The runs below search for the strain along [010] under uniaxial stress that gives WMoC2 (Pmm2) a transverse strain of 0.281 %, allowing 0.040 % either way. They were done with r2SCAN in VASP 6.6.1. The data set contains runs for -1.6, -0.8, +0.8 and +1.6 %, and for no other settings.

At +0.8 %, the first calculation gives -0.174 %. We know that a crystal that is stretched in one direction usually shrinks across it. With the value so far too low, the next run is placed at -1.6 %. It gives 0.360 %. The results at -1.6 % and +0.8 % enclose the target. The run at -0.8 %, between them, gives 0.178 %. No available setting gives a result close enough to 0.281 %. The target lies between the results of two neighbouring settings, -1.6 % and -0.8 %, and neither is within the tolerance. -1.6 % comes closest, with 0.360 %. On a straight line between the two results, the target falls at about -1.25 %.